# Search among elemental crystals for a set maximum zone-centre phonon frequency without LO shift

Among 9 elemental crystals, one with a maximum zone-centre phonon frequency without LO shift of 1558.7 cm⁻¹ (tolerance 10.0 cm⁻¹) is sought. The maximum zone-centre phonon frequency without LO shift is calculated candidate by candidate using rev-vdW-DF2 in CP2K. The mean nearest-neighbour distance of each candidate, known from earlier calculations, is listed below.

```json
[
  {"candidate": "Si", "structure": "diamond", "mean nearest-neighbour distance (Å)": 2.36},
  {"candidate": "C", "structure": "Fmmm", "mean nearest-neighbour distance (Å)": 1.42},
  {"candidate": "Au", "structure": "P6_3/mmc", "mean nearest-neighbour distance (Å)": 2.90},
  {"candidate": "Sn", "structure": "diamond", "mean nearest-neighbour distance (Å)": 2.89},
  {"candidate": "Ag", "structure": "P6_3/mmc", "mean nearest-neighbour distance (Å)": 2.92},
  {"candidate": "Si", "structure": "I4_1/amd", "mean nearest-neighbour distance (Å)": 2.50},
  {"candidate": "Ge", "structure": "P6_3/mmc", "mean nearest-neighbour distance (Å)": 2.50},
  {"candidate": "Zr", "structure": "P6/mmm", "mean nearest-neighbour distance (Å)": 2.99},
  {"candidate": "Nb", "structure": "P6/mmm", "mean nearest-neighbour distance (Å)": 2.68}
]
```

Among elemental crystals, a larger mean nearest-neighbour distance has mostly gone with a lower maximum zone-centre phonon frequency without LO shift in earlier results. The search uses this to pick the next candidate.

First, Ag is calculated: 171.0 cm⁻¹.

The result falls short of the target, so a crystal with a smaller mean nearest-neighbour distance is needed. C, with 1.42 Å, gives 1561.6 cm⁻¹.

The search is complete after two runs, as this is the crystal sought.